## Identifying, among crystals of space group R3m that contain arsenic, a crystal of given basal-plane lattice thermal conductivity at 300 K

The task is to find which of 15 crystals of space group R3m that contain arsenic has a basal-plane lattice thermal conductivity at 300 K of 19.7 W/(m K), within 0.7 W/(m K). The basal-plane lattice thermal conductivity at 300 K is calculated for one candidate at a time with PBEsol in the unnamed code.

Values of Debye temperature for the candidates, as obtained in earlier calculations, are collected below.

```json
[
  {"candidate": "Ga4In3As7", "elastic Debye temperature (K)": 279.6},
  {"candidate": "CuGeAsTe", "elastic Debye temperature (K)": 208.4},
  {"candidate": "In5SbAsP3", "elastic Debye temperature (K)": 248.1},
  {"candidate": "In5As3P2", "elastic Debye temperature (K)": 256.7},
  {"candidate": "Al3In2As2P3", "elastic Debye temperature (K)": 354.0},
  {"candidate": "Ga7Sb3As4", "elastic Debye temperature (K)": 285.1},
  {"candidate": "Al7Sb3As4", "elastic Debye temperature (K)": 328.4},
  {"candidate": "Ga3In2As2P3", "elastic Debye temperature (K)": 324.4},
  {"candidate": "B7Sb2As2P3", "elastic Debye temperature (K)": 680.7},
  {"candidate": "In7Sb3As4", "elastic Debye temperature (K)": 210.2},
  {"candidate": "Ga5SbAsP3", "elastic Debye temperature (K)": 346.3},
  {"candidate": "Al5SbAsP3", "elastic Debye temperature (K)": 417.5},
  {"candidate": "Al4CdAs4Se", "elastic Debye temperature (K)": 325.4},
  {"candidate": "AlGa3InAs5", "elastic Debye temperature (K)": 312.1},
  {"candidate": "Ga2In5As7", "elastic Debye temperature (K)": 253.7}
]
```

Earlier results for crystals of space group R3m that contain arsenic show that those with a higher Debye temperature mostly have a higher basal-plane lattice thermal conductivity at 300 K. This guides the choice of candidates. Starting with In7Sb3As4, the calculated basal-plane lattice thermal conductivity at 300 K is 8.1 W/(m K). This is below the target, so a crystal with a higher Debye temperature is taken next: In5SbAsP3, with a Debye temperature of 248.1 K. It gives 10.4 W/(m K). From the last two results, a linear estimate locates the target at a Debye temperature of about 401.3 K. Al5SbAsP3, at 417.5 K, is the closest candidate left and gives 29.0 W/(m K). The last two results, taken on a straight line, reach the target at a Debye temperature of approximately 332.8 K. The candidate closest to this value is Al7Sb3As4 (328.4 K), for which the result is 28.3 W/(m K). As the result lies above the target, AlGa3InAs5 is chosen next for its lower Debye temperature of 312.1 K. It yields 19.7 W/(m K). The target of 19.7 W/(m K) is met by AlGa3InAs5, which gives 19.7 W/(m K).